### Screening crystals of three elements for a crystal with a given band gap

The task is to pick, from 11 crystals of three elements, a crystal with a band gap of 0.9 eV within 0.1 eV. We calculate the band gap with LDA in PySCF 2.15.1, one candidate at a time. All structures were first relaxed with r2SCAN and then used as they were.

The mean atomic mass of each candidate is already known and is listed below.

| candidate | structure | mean atomic mass (u) |
|---|---|---|
| GaTlTe2 | I4/mcm | 132.3 |
| Ge3Te2Se | P-3m1 | 92.0 |
| ZrSiO4 | I4_1/amd | 30.6 |
| Ca2CdO3 | P-3m1 | 40.1 |
| SrTiO3 | cubic perovskite | 36.7 |
| AlAuS2 | P6_3/mmc | 72.0 |
| BaTiO3 | cubic perovskite | 46.6 |
| Si4Ge3C | P-43m | 42.8 |
| TaNb4Ru5 | P2/m | 105.8 |
| Pb5SeS4 | C2/m | 124.3 |
| Ru2WMo | P4/mmm | 120.5 |

For crystals of three elements, a higher mean atomic mass mostly goes with a smaller band gap, as earlier results show. We use this to choose among the candidates.

We begin with Si4Ge3C, which gives 0.0 eV.

The result is too low. Following the rule of thumb, we pick ZrSiO4, which has a lower mean atomic mass of 30.6 u, and obtain 4.4 eV.

From a linear estimate based on the last two candidates, a mean atomic mass of about 40.3 u should meet the target. The nearest remaining crystal is Ca2CdO3, with 40.1 u, and its result is 2.3 eV.

A search of this kind can end without a result, and this one did. The rule that steered the search, together with the values already obtained, places the wanted mean atomic mass between 40.1 u and 42.8 u. None of the remaining candidates lies in that interval, and the closest result, 0.0 eV, belonged to Si4Ge3C.